I am searching 10 antimony-doped crystals that contain sulfur for a maximum gap near the Fermi level of 0.862 eV, within 0.040 eV, calculating one candidate at a time with r2SCAN+D3(BJ) in the unnamed code. Earlier calculations give the following distances to the site's neighbours for the candidates:

```
candidate,crystal structure,defect,mean distance to neighbours (Å)
MoS2,R3m,"Sb-doped, cell of 48 atoms",2.720
Ga2TeS2,I4_1md,"Sb-doped, cell of 40 atoms",2.620
BiS2,C2/m,"Sb-doped, cell of 36 atoms",2.710
W2Se3S,P3m1,"Sb-doped, cell of 24 atoms",2.743
Al3Ga5Se4S4,P3m1,"Sb-doped, cell of 48 atoms",2.573
In2SeS,R3m,"Sb-doped, cell of 32 atoms",2.737
Sn4Se7S,P3m1,"Sb-doped, cell of 36 atoms",2.900
CuCSN,R3m,"Sb-doped, cell of 32 atoms",2.081
La3SO3,R-3,"Sb-doped, cell of 28 atoms",3.160
HfS3,P2_1/m,"Sb-doped, cell of 32 atoms",2.870
```

Earlier results for antimony-doped crystals that contain sulfur show that those with a larger distance to the site's neighbours mostly have a smaller maximum gap near the Fermi level. I use this to choose the next candidate.

For Sb-doped HfS3, the first candidate, the result is 0.288 eV. The result is below the target, so I picked Sb-doped Ga2TeS2, with a smaller distance to the site's neighbours of 2.620 Å. Result: 1.143 eV. The linear estimate from the last two results is a distance to the site's neighbours of about 2.702 Å. The closest remaining candidate is Sb-doped BiS2, at 2.710 Å, which gives 1.325 eV. Against the rule of thumb, Sb-doped BiS2 took the result further from the target, which shows the distance to the site's neighbours is not all that matters. To bring the value down I chose Sb-doped W2Se3S, whose distance to the site's neighbours of 2.743 Å is larger. Its result is 0.866 eV. Good enough: this crystal meets the target, and it took four runs.